### Which of the films that contain indium has the wanted ionisation energy

Let's find which of 13 films that contain indium reaches an ionisation energy of 6.478 eV, within 0.060 eV. The ionisation energy of each candidate comes from LDA in GPAW, one at a time. We took the structures as relaxed with PBE and then ran the calculations on them. We can start from what earlier calculations tell us, namely the band gap of each candidate:

\begin{tabular}{lrrr}
\hline
candidate & crystal structure & film & band gap (eV) \\
\hline
In2PN(11-20) & P3m1 & 9.7 Å & 0.288 \\
In2B2AsP3(11-20) & – & 7 Å, As at the surface & 0.444 \\
InSb(11-20) & wurtzite & 4.7 Å & 1.393 \\
AgInTe2(11-20) & R3m & 4.7 Å & 1.417 \\
YScInN3(110) & – & 10 Å, Y at the surface & 0.691 \\
In2SbP(11-20) & P3m1 & 8.9 Å & 0.888 \\
In6BiSb3As2(11-20) & – & 7 Å, As at the surface & 0.331 \\
GaIn2AsP2(100) & Imm2 & 6.2 Å & 0.599 \\
InAs(110) & zinc blende & 8.7 Å & 0.674 \\
NaInF4(11-20) & R-3m & 3.9 Å & 4.650 \\
In2AsP(11-20) & R3m & 6.4 Å & 0.587 \\
Ga2InAsP2(100) & – & 8 Å, As at the surface & 1.209 \\
AlInS3(10-10) & R-3 & 5.5 Å & 1.594 \\
\hline
\end{tabular}

We can lean on what is known for films that contain indium. There, those with a larger band gap have mostly shown a higher ionisation energy, and this guides the choice.

So we try GaIn2AsP2(100) first, and the ionisation energy is 5.350 eV. Too low. We go to a larger band gap and take AlInS3(10-10), whose band gap is 1.594 eV. That gives 6.549 eV. Fitting a straight line through the last two results gives a band gap near 1.535 eV. We pick AgInTe2(11-20), at 1.417 eV, the nearest one left, and get 5.527 eV. Think of it as an interval on the number line, from 1.417 eV to 1.594 eV. That's where the band gap ought to be, given the results and the rule behind the search. Every untried candidate lies outside it. The nearest point we actually reached is AlInS3(10-10), at 6.549 eV, so the search ends there.